Here I look among 13 crystals of space group P4/mmm for one with a mean nearest-neighbour distance of 2.162 Å within 0.030 Å, calculating each candidate in turn with PBE in the unnamed code.

The mean atomic mass of each candidate is already known and listed below.

| candidate | mean atomic mass (u) |
|---|---|
| Y2In8Co | 105 |
| V3Hg8Pd | 155 |
| GaInSe2 | 86 |
| AlGaFe2 | 52 |
| Ba2TaGaO6 | 62 |
| NbVN2 | 43 |
| RbYV2O6 | 37 |
| Sr6SeCN2 | 64 |
| Ba6GaBiO2 | 113 |
| Fe4Co3Ni | 57 |
| LiZr2BiO6 | 49 |
| CoMo | 77 |
| Ba2SrNb3O9 | 52 |

In earlier results for crystals of space group P4/mmm, the mean nearest-neighbour distance is mostly larger when the mean atomic mass is higher. This tells me which candidate to try.

I start with LiZr2BiO6, whose mean nearest-neighbour distance comes out as 2.223 Å.

To bring the value down I need a lower mean atomic mass, so I calculate NbVN2 (43 u) and find 2.143 Å.

With this I have found the crystal for the target of 2.162 Å after two runs.